## Setting the strain along [110] under uniaxial stress for a given mean nearest-neighbour distance of W (Pm-3n)

The mean nearest-neighbour distance of W (Pm-3n) is to be brought to 2.591 Å, within 0.001 Å, by choice of the strain along [110] under uniaxial stress. Runs at several settings are calculated with r2SCAN in VASP. Only the settings -1.5, -1, -0.5 and 0 % can be used for the runs.

At 0 %, a value of 2.605 Å is found in the first run.

It is known that stretching a crystal usually moves its atoms apart. With the current value too high, the search was therefore moved to -1 %, which gave 2.596 Å.

A straight line through the last two runs reaches the target at about -1.56 %. The nearest available setting, -1.5 %, gives 2.592 Å.

With this, the target of 2.591 Å is met within the tolerance, and the search is ended.